## Finding the biaxial strain in the (111) plane that gives LuH2 (fluorite) a target Fermi velocity

I searched for the biaxial strain in the (111) plane that gives LuH2 (fluorite) a Fermi velocity of 7.139 ×10⁵ m/s, accepting a deviation of 0.005 ×10⁵ m/s. All runs used WC with Elk 10.4.9. The crystal structures had been relaxed with PBEsol before these calculations. Runs are possible at -1, -0.5, 0, +0.5 and +1 % and at no other settings.

At 0 %, the calculation gives 7.165 ×10⁵ m/s. Because the result is too high and the trend is not yet known, I ran a second calculation at +0.5 %. The result was 7.142 ×10⁵ m/s. That is close enough to the target of 7.139 ×10⁵ m/s, and the search concludes after two runs.